This section searches 14 films that contain gallium for a crystal with a band gap of 0.81 eV, to within 0.10 eV. Each candidate in turn is calculated in the unnamed plane-wave code with r2SCAN.

Earlier calculations give the mean nearest-neighbour distance of each candidate, as listed in the following table.

```
candidate             crystal structure                     film  mean nearest-neighbour distance (Å)
Zn5Ga5Cu3Au2Ir5(100)                  –  10 Å, Au at the surface                                2.566
Al2GaAsP2(010)                     Imm2                    5.9 Å                                2.363
ZnGaCuIr(100)                     I-4m2                    5.7 Å                                2.548
SrAlGaSe4(100)                   P4/nbm                    3.8 Å                                2.520
GaInO3(0001)                        R-3                   19.1 Å                                1.981
Ga2BiSb(11-20)                      R3m                    4.5 Å                                2.643
AlGa4As5(11-20)                     R3m                    6.0 Å                                2.438
Sc3GaIn2N6(010)                    C2/m                   14.4 Å                                2.157
GaAlP2(010)                      Pmc2_1                   13.3 Å                                2.331
AlGaO3(100)                        C2/m                   11.9 Å                                1.802
Al4GaSb5(11-20)                     R3m                    8.7 Å                                2.653
GaSb(110)                             –   9 Å, Sb at the surface                                2.630
Ti2AlGa(110)                       Pmmm                    4.6 Å                                2.751
NbGaO4(010)                        Cmmm                   13.4 Å                                1.940
```

Among films that contain gallium, a larger mean nearest-neighbour distance has mostly gone together with a smaller band gap in earlier results, and the search makes use of this.

The search starts with SrAlGaSe4(100). Its band gap is 2.89 eV.

The result lies above the target. The next candidate therefore has a larger mean nearest-neighbour distance, namely Ti2AlGa(110) at 2.751 Å, and gives 0.00 eV.

The linear estimate from the last two results is a mean nearest-neighbour distance of about 2.686 Å. Closest to this among those left is Al4GaSb5(11-20) at 2.653 Å, giving 1.00 eV.

In this case the search yields no crystal that meets the requirement. According to the calculations and the rule that directed the choice of candidates, the mean nearest-neighbour distance sought lies between 2.653 Å and 2.751 Å. None of the untried crystals has a value there. The closest of the results, 1.00 eV, was obtained for Al4GaSb5(11-20) in the course of three runs.